To find which of 14 crystals that contain gallium reaches a longitudinal speed of sound of 9.1 km/s, to within 0.2 km/s, the candidates go through MACE-MPA-0 calculations in MACE one at a time.

What is known in advance is the mean atomic mass of each candidate, given in the following table.

```
candidate	structure	mean atomic mass (u)
Al2GaInS6	Cm	43.1
YGa2	P6/mmm	76.1
GaIn2BiSb2	Imm2	125.3
Al2GaInP2N2	Pm	41.1
BaSrAl4Ga4	C2/m	61.2
GaIn5SbAs4P	Pm	91.4
Zn2GaAgS4	Aem2	54.6
ScAl2GaN4	P-42m	28.1
Y6AlGaN8	P3m1	46.4
AlGaB2O6	R32	21.4
LiGaSe2	I-42d	58.7
AlGaBAs3	C222_1	55.4
GaTlCu2S4	I-42m	66.2
AlGaW6	Pm-3	150.0
```

Earlier results for crystals that contain gallium show that those with a higher mean atomic mass mostly have a lower longitudinal speed of sound. This guides the choice of the next candidate.

Calculated first, Al2GaInS6 yields a longitudinal speed of sound of 5.4 km/s.

Since the result is too low, the search turns to ScAl2GaN4, whose mean atomic mass is lower at 28.1 u. Its result is 8.5 km/s.

A straight line through the last two results puts the target at a mean atomic mass of about 25.2 u. Of the crystals left, AlGaB2O6 comes nearest, at 21.4 u, and gives 9.2 km/s.

This crystal meets the target, and the search stops here.